To find which of 10 crystals that contain niobium reaches a maximum zone-centre phonon frequency without LO shift of 339.2 cm⁻¹ (within 20.0 cm⁻¹), I ran SevenNet-l3i5 in SevenNet on one candidate after another. I collected the mean nearest-neighbour distance of the candidates from earlier calculations in this table:

```
candidate	structure	mean nearest-neighbour distance (Å)
Li4NbZn3O8	R-3m	2.07
Li2TaNbO6	P4/m	2.07
YNbO4	I-4m2	2.04
NbAlPb2O6	Fm-3m	2.13
Ti6TaNbSi8	Pmm2	2.61
Ti3NbO8	C222	1.97
Ta2Nb3N5	P-6m2	2.24
NbAlMoC	P-6m2	2.32
HfTiNb3Ru5	Pm	2.69
Ba2LaNbSe6	C2/m	2.77
```

I chose the next candidate using a trend from earlier results: for crystals that contain niobium, a larger mean nearest-neighbour distance mostly means a lower maximum zone-centre phonon frequency without LO shift. The first run, on Ba2LaNbSe6, gives 242.1 cm⁻¹. To bring the value up, Ti6TaNbSi8 is chosen for its smaller mean nearest-neighbour distance (2.61 Å). Result: 346.5 cm⁻¹. So this crystal is the answer, after two runs.